At which share of P replaced by As does GaIn5P6 (Pm) attain a formation energy of -0.221 eV/atom within 0.001 eV/atom? I address this question with LDA in VASP 6.6.1. Calculations were feasible at 0, 33.3, 50, 83.3 and 100 % and at no other setting.

My first run, at 50 %, gives -0.219 eV/atom. The value so far exceeds the target. To find the right direction, I make a second run at 33.3 % and find -0.221 eV/atom. This is close enough to -0.221 eV/atom to meet the tolerance, and I stopped there.